What biaxial strain in the (100) plane puts the volume per atom of Ga3SbAs2 (Imm2) at 24.09 Å³? Within 0.05 Å³ is good enough. We try settings one by one with PBEsol in GPAW. Runs are possible at -3, -2, -1 and 0 %. That's the full list.

At 0 %, the result is 24.77 Å³. That's our starting point.

Our value is too high. Because stretching a crystal usually gives it more volume, the next step is −1 %. It gives 24.43 Å³.

Draw a straight line through the last two runs. It hits the target at about −2.0 %. The nearest setting we can use is −2 %. There we get 24.10 Å³.

Close enough to 24.09 Å³. We can stop.